Progress on adjusting strain along [010] under uniaxial stress to bring the mean nearest-neighbour distance of Pt2SiGe (Pmn2_1) to a target value

We want to find the strain along [010] under uniaxial stress at which the mean nearest-neighbour distance of Pt2SiGe (Pmn2_1) comes to 2.495 Å, to within 0.001 Å, using vdW-DF-C09 calculations in SIESTA. Only the settings 0, +0.8, +1.6 and +2.4 % are available for runs.

The first run, at 0 %, gives 2.491 Å. Our current value was too low. Physics helps here: stretching a crystal usually moves its atoms apart. That fixes the side of the next setting, +0.8 %, and the run there gave 2.495 Å. The value is within the tolerance, and we stopped the search at this point, after two runs in total.